We seek the biaxial strain in the (001) plane at which Hf2CN (P4/mmm) attains a density of 13.299 g/cm³ to within 0.040 g/cm³, determining it through PET-MAD-S 1.6 calculations in UPET. It should be kept in mind that the available settings are limited to -2.4, -1.6, -0.8 and 0 %.

At 0 %, the initial calculation yields 13.192 g/cm³.

The result so far was too low, and since stretching a crystal usually lowers its density, the next run used −1.6 %, which gave 13.559 g/cm³.

Linear estimation from the two most recent results places the target near −0.47 %. The closest setting on offer is −0.8 %, where the result is 13.376 g/cm³.

Although the neighbouring settings −0.8 % and 0 % bracket the target of 13.299 g/cm³, neither result lies within the tolerance, so no setting meets the requirement. Of the two, −0.8 % comes closest with 13.376 g/cm³, and linear interpolation places the target at about −0.47 %.